### Determination of the biaxial strain in the (100) plane at which ZnSiAs2 (I-42d) attains a target density

For ZnSiAs2 (I-42d), the biaxial strain in the (100) plane giving a density of 4.781 g/cm³, with a tolerance of 0.008 g/cm³, was searched for. The calculations were carried out at the PBEsol level using VASP 6.6.1. No runs can be carried out except at -3, -2, -1 and 0 %.

The starting point was 0 %, for which 4.724 g/cm³ was found.

So far the result is too low. It is known that stretching a crystal usually lowers its density. Accordingly, −1 % is chosen as the next setting, and 4.776 g/cm³ is obtained.

The tolerance is met, and the search is concluded with two runs in total.